This search goes through 9 crystals that contain sulfur to find a density of 3.94 g/cm³, within 0.10 g/cm³. One candidate is calculated at a time, using PBE in the unnamed plane-wave code. The known mean atomic masses of the candidates are listed below.

| candidate | structure | mean atomic mass (u) |
|---|---|---|
| MgBeS3 | P3m1 | 25.90 |
| CdS | P4_2/mnm | 72.23 |
| Cd2S | Cmcm | 85.63 |
| CaS2 | Cmmm | 34.73 |
| MgTl2S2 | P-3m1 | 99.44 |
| ZrBiS3 | R-3c | 79.28 |
| Mg3ZnS4 | P4/mmm | 33.32 |
| HfSn2S6 | P-31m | 67.59 |
| WS | Cmcm | 107.95 |

Among crystals that contain sulfur, a higher mean atomic mass mostly goes with a higher density, according to earlier results. The search uses this as a guide. MgBeS3 is calculated first. The result is 2.37 g/cm³. The value lies below the target, so the next candidate needs a higher mean atomic mass. CaS2, with 34.73 u, gives 2.54 g/cm³. Joining the last two results by a straight line suggests a mean atomic mass of about 107.45 u. WS, at 107.95 u, is the nearest remaining candidate and gives 9.05 g/cm³. Too high. The search moves to a lower mean atomic mass and takes HfSn2S6 (67.59 u). Its result is 4.14 g/cm³. Given the rule of the search and the results of four runs, the wanted mean atomic mass should be between 34.73 u and 67.59 u. No candidate that has not yet been tried has a value in that span, so the search ends without a match. The best result was 4.14 g/cm³, for HfSn2S6.